At which strain along [001] under uniaxial stress does the mean nearest-neighbour distance of Tl2CdGeTe4 (I-42m) reach 2.8657 Å, within 0.0004 Å? This was determined by PBEsol calculations in VASP 6.6.1. Only the following settings can be computed: -2, -1, 0, +1 and +2 %.

A first calculation at 0 % gives a value of 2.8642 Å. So far the value is too low. It is known that stretching a crystal usually moves its atoms apart. The search therefore continues with +1 %, and the result is 2.8649 Å. The last two runs, joined by a straight line, point to approximately +2.1 %. At +2 %, the closest available setting, the value is 2.8658 Å. The tolerance is satisfied with this run, which concludes the search after three runs.